We wanted to find the strain along [111] under uniaxial stress at which C (diamond) had a transverse strain of -0.031 %, give or take 0.006 %. For that we ran MACE-MPA-0 in MACE 0.3.16. Only the settings -2.4, -1.2, +1.2 and +2.4 % are admissible for the calculations.

The first run, at +1.2 %, gave -0.018 %. At this point the value was too high. We knew that a crystal that is stretched in one direction usually shrinks across it, so we moved to +2.4 %, which gave -0.035 %. So we had hit the target within the tolerance and stopped.